Matching a wanted maximum zone-centre phonon frequency without LO shift among crystals with the rock-salt structure

One by one, 13 crystals with the rock-salt structure can be calculated with MACE-MPA-0 in MACE. The question is which of them has a maximum zone-centre phonon frequency without LO shift of 323.77 cm⁻¹, within 20.00 cm⁻¹. Earlier calculations supply one number per candidate, the volume per atom:

\begin{tabular}{lr}
\hline
candidate & volume per atom (Å³) \\
\hline
InN & 12.9 \\
SiSn & 22.2 \\
RbCl & 37.0 \\
GdN & 15.5 \\
LaAs & 29.8 \\
NiH & 6.5 \\
VC & 9.0 \\
PbTe & 35.4 \\
SnSb & 29.3 \\
ThS & 23.4 \\
HfO & 11.6 \\
CsI & 58.1 \\
PbS & 27.3 \\
\hline
\end{tabular}

Earlier results for crystals with the rock-salt structure show that those with a larger volume per atom mostly have a lower maximum zone-centre phonon frequency without LO shift. This guides the choice of the next candidate. The first candidate is ThS, with a maximum zone-centre phonon frequency without LO shift of 275.52 cm⁻¹. The result is too low. Aiming higher, we pick a candidate with a smaller volume per atom, namely GdN with 15.5 Å³, and obtain 134.07 cm⁻¹. Contrary to the rule of thumb, GdN lands further from the target, a sign that volume per atom alone does not decide the outcome. We go on. Since the result is too low, the search turns to NiH, whose volume per atom is smaller at 6.5 Å³. Its result is 425.15 cm⁻¹. A linear estimate from the last two results points to a volume per atom near 9.6 Å³. The closest remaining candidate is VC, with 9.0 Å³, and its result is 467.87 cm⁻¹. With VC, the result drifts away from the target instead of toward it, so factors besides volume per atom play a part. The search moves on. Since the result is too high, the search turns to InN, whose volume per atom is larger at 12.9 Å³. Its result is 212.25 cm⁻¹. The last two results, taken along a straight line, suggest a volume per atom of about 11.2 Å³. Among the remaining candidates, HfO with 11.6 Å³ lies closest. Its result is 331.98 cm⁻¹. The value lies within the tolerance, which makes this crystal the answer to the search.